For SnO2 (rutile), the question is which biaxial strain in the (110) plane yields a density of 6.78 g/cm³ within 0.02 g/cm³. Calculations with PBEsol, carried out in GPAW, provide the answer. No settings other than -2, -1, 0, +1 and +2 % were considered in the runs.

The first run, at 0 %, gives 6.89 g/cm³.
The current value is too high, and the physics offers a clear guide here: stretching a crystal usually lowers its density. Following this, the search turns to +1 %, where the value is 6.78 g/cm³.
The value falls within the tolerance, and the search stops here, having used two runs.